Finding a target in-plane stress for NaSr2LaTi4O12 (P-42m) by varying the biaxial strain in the (001) plane

At which biaxial strain in the (001) plane does the in-plane stress of NaSr2LaTi4O12 (P-42m) reach -2.5 GPa, within 0.5 GPa? We answer this with calculations using PBE in VASP 6.6.1. Runs are available at -1.6, -0.8, +0.8 and +1.6 % and at no other settings.

A first calculation at -1.6 % yields -5.0 GPa. Our current value is too low. Because more stretching needs more tensile stress, the next run uses -0.8 %, and the result is -2.4 GPa.

This is within the tolerance of the target, so the search ends here after two runs. An interpolation between the runs puts the exact target of -2.5 GPa at about -0.831 %.